Looking through crystals of space group R3m for a suitable shear modulus

The question here is which of 11 crystals of space group R3m has a shear modulus of 125.4 GPa, within 2.0 GPa. The shear modulus is calculated one candidate at a time with SevenNet-l3i5+D3(BJ) in SevenNet. From previous calculations, the mean nearest-neighbour distance is known for all of the candidates. These values are collected in the table.

```
candidate   mean nearest-neighbour distance (Å)
Mg2PBr                                     2.47
Cs2PbI3Cl3                                 3.00
BiSbSe3                                    2.87
ZnCdSe2                                    2.51
BiSbS3                                     2.73
Cs2GeI3Cl3                                 2.80
Al2CS                                      2.03
Si4GeC5                                    1.89
Bi2TeSeS                                   2.95
Cs2SnI3Cl3                                 2.92
MoS2                                       2.40
```

For crystals of space group R3m, previous calculations suggest that a larger mean nearest-neighbour distance usually goes together with a smaller value of the shear modulus. The search made use of this trend.

For the first candidate, ZnCdSe2, the calculated shear modulus is 14.5 GPa. The value is too low. The next choice is therefore Si4GeC5, which has a smaller mean nearest-neighbour distance of 1.89 Å, and its result is 125.6 GPa. Si4GeC5 reaches the target, with a value of 125.6 GPa. In total, two runs were needed.